Finding the right biaxial strain in the (0001) plane for a chosen mean nearest-neighbour distance in HfRhGe (P-62m)

The question is simple: for which biaxial strain in the (0001) plane does the mean nearest-neighbour distance of HfRhGe (P-62m) come to 2.6064 Å, within a margin of 0.0005 Å? Calculations with PET-OMAD-S in UPET supply the answer. The choice is limited, as the calculations can be carried out only at 0, +0.75, +1.5 and +2.25 %.

A first calculation at 0 % comes out at 2.5962 Å. Because stretching a crystal usually moves its atoms apart, a value that is too low points towards +0.75 %. Running that setting yields 2.5998 Å. A linear estimate from the last two runs points to roughly +2.12 %, so the next run is at +2.25 %, the nearest available, giving 2.6063 Å. This falls within the tolerance of the target, and the search ends after three runs.